## A search among crystals that contain aluminium for a given Young's modulus

The search covers 10 crystals that contain aluminium, with a target Young's modulus of 302 GPa and a tolerance of 4 GPa. The Young's modulus of one candidate at a time is calculated with PBEsol in VASP 6.6.1.

Previously calculated values of formation energy are as follows.

```
candidate         formation energy (eV/atom)
GaAlSb2 (P3m1)                         -0.10
AlCuAgPt (Pmmm)                        -0.38
Nb2AlN (R-3m)                          -0.72
AlGaBAs3 (P3m1)                        -0.06
Al2GaAs2P (Cm)                         -0.43
LiZrAlPd (F-43m)                       -0.65
ScAl3O6 (R3)                           -3.23
Li2AlRu (F-43m)                        -0.11
Al2InNi3 (P-3m1)                       -0.46
Sc5AlN6 (R32)                          -1.82
```

As a guide, earlier data on crystals that contain aluminium show that the Young's modulus is mostly lower for those whose formation energy is higher.

For Sc5AlN6, the first candidate, the Young's modulus comes out as 191 GPa.

This is below the target, so the next candidate has a lower formation energy: ScAl3O6, with a formation energy of -3.23 eV/atom. It gives 304 GPa.

This lies inside the tolerance, which identifies this crystal as the one sought.